Selecting one of the crystals that contain aluminium by its formation energy

Which of 13 crystals that contain aluminium reaches a formation energy of −0.249 eV/atom, within 0.050 eV/atom? To answer this, I computed the formation energy of one candidate at a time with PBE in VASP.

Table 1 lists the volume per atom of each candidate, taken from earlier calculations.

| candidate | structure | volume per atom (Å³) |
|---|---|---|
| AlWMo2N4 | Cm | 12.53 |
| BeAl2Ni3 | P-3m1 | 11.17 |
| GaAl3N4 | Cm | 10.91 |
| Al3Ga3As4P2 | Pmn2_1 | 22.67 |
| Sc3Al2N5 | C2/m | 10.39 |
| Al8NiAgIr2 | C222 | 15.88 |
| AlIn2As3 | Cm | 27.40 |
| TiAl2PbO6 | Imm2 | 10.63 |
| TmV4Al8 | I4/mmm | 16.53 |
| Gd3AlGe | Pm-3m | 32.49 |
| TiNbAl2Ru4 | P4/mmm | 14.43 |
| Al2GaInP4 | Cm | 22.13 |
| AlCoRuSn | P4mm | 14.42 |

Within crystals that contain aluminium, earlier calculations show that the formation energy mostly rises together with the volume per atom, such that a larger volume per atom means a higher formation energy. The search followed this trend.

My first calculation was for BeAl2Ni3, giving −0.549 eV/atom. This is too low, so I turned to a crystal with a larger volume per atom: AlCoRuSn, whose volume per atom is 14.42 Å³. It gave −0.255 eV/atom. This agrees with −0.249 eV/atom within the tolerance, so no further candidates needed to be examined.